Strain along [110] under uniaxial stress as a control parameter for the band gap of ZrSO (P4/nmm)

The band gap of ZrSO (P4/nmm) was calculated with the unnamed code at the PBEsol level for several values of the strain along [110] under uniaxial stress, until a value of 0.49 eV was reached within 0.01 eV. The available settings are restricted to -3, -2, -1 and 0 %.

A first run at 0 % gave 0.59 eV. The first run sat at the edge of the available settings and exceeded the target. The search therefore moved inward to -2 %, where the result was 0.52 eV.

Linear estimation from the last two runs gives approximately -2.9 %. The calculation was therefore performed at -3 %, the nearest setting available, and gave 0.48 eV. At -3 %, the value of 0.48 eV agrees with the target of 0.49 eV, so no further runs were needed beyond these three runs.